Which biaxial strain in the (001) plane brings the minimum direct gap of AlGaO3 (Cm) to 3.58 eV? We accept anything within 0.02 eV. To find out, we run PBEsol in VASP 6.6.1. There are runs at -4.5, -3, -1.5 and 0 %. Those are the only settings we can use.

First try: 0 %. That gives 3.30 eV.

At the extreme setting used first, the computed value is too low. The remaining settings lie on a single side, and -1.5 % is taken next. It gives 3.47 eV.

Use the last two points for a linear estimate. That gives about -2.5 %. The available setting nearest to it is -3 %, with 3.58 eV.

That result falls inside the tolerance. The search ends here, with three runs in total.